Target: in-plane stress of -4.74 GPa for MgNi3O4 (Pm-3m), within 0.90 GPa. Setting to vary: biaxial strain in the (11-20) plane. Calculations with rigid-ion Morse in LAMMPS 22 Jul 2025. The available settings are -2.4, -1.2, +1.2 and +2.4 %. Nothing in between can be run.

At -2.4 % the value is -9.77 GPa. The result is too low. From physics, more stretching needs more tensile stress. So the search goes to +1.2 %. It gives 4.31 GPa. By a straight line through the last two points, the target lies at about -1.1 %. The run at -1.2 %, the closest setting available, gives -4.68 GPa. The result is within the tolerance. The search is finished after three runs.